# A scan over the strain along [110] under uniaxial stress to reach a wanted mean nearest-neighbour distance for ScInN2 (P4/mmm)

We want to find the strain along [110] under uniaxial stress that brings the mean nearest-neighbour distance of ScInN2 (P4/mmm) to 2.2561 Å, give or take 0.0009 Å, using PBEsol in the unnamed code. Runs can be done at 0, +1.2, +2.4 and +3.6 %, but not at any setting in between or beyond.

A first calculation at 0 % yields 2.2743 Å. Starting at one end of the range gave a value above what we want. From here the search can only go one way, so we try +2.4 %. The result is 2.2616 Å. A straight line through the last two runs reaches the target at about +3.4 %. The nearest available setting is +3.6 %, which gives 2.2559 Å. This run at +3.6 %, with 2.2559 Å, is close enough to 2.2561 Å, and the search ends here after three runs.

The following table gathers the runs above, listed in the sequence in which they were performed.

```
strain (%)  mean nearest-neighbour distance (Å)
0                                        2.2743
2.4                                      2.2616
3.6                                      2.2559
```